A screen of crystals of space group Pm for a chosen minimum optical phonon frequency

To find which of 15 crystals of space group Pm reaches a minimum optical phonon frequency of 113.58 cm⁻¹ within 4.00 cm⁻¹, the candidates are calculated in turn with PET-OMat-S in UPET.

For each candidate, the bulk modulus is already known from previous calculations and is listed below.

\begin{tabular}{lr}
\hline
candidate & bulk modulus (GPa) \\
\hline
Si5Sn3 & 57.9 \\
BaCaSb4 & 31.4 \\
Ni4Si3Ge & 155.6 \\
Si4GePbN8 & 154.1 \\
Co3PtSi2Ge2 & 166.5 \\
Cu2Ag3PdSn2 & 93.1 \\
NiOs3Sb3As5 & 130.1 \\
TiTaSiGe & 158.7 \\
V2Co3PtSi2 & 170.1 \\
ZrNb3Si4 & 173.2 \\
Co3PtSi4 & 184.3 \\
CoNiPdPt & 166.4 \\
Al4B4P3N5 & 160.2 \\
CoPd2PtSi4 & 159.9 \\
Hg3Pt3Sn2 & 77.6 \\
\hline
\end{tabular}

In earlier results for crystals of space group Pm, the minimum optical phonon frequency mostly rises with the bulk modulus, so that a higher bulk modulus goes with a higher minimum optical phonon frequency. The candidates are chosen accordingly.

The first candidate is BaCaSb4, with a calculated minimum optical phonon frequency of 41.25 cm⁻¹.

Because the value is too low, the search turns to NiOs3Sb3As5, which has a higher bulk modulus (130.1 GPa). The calculation gives 54.42 cm⁻¹.

The result is below the target. The search therefore moves to a crystal with a higher bulk modulus, Co3PtSi4 (184.3 GPa), which gives 111.63 cm⁻¹.

This crystal is the one that was looked for, so the search ends here.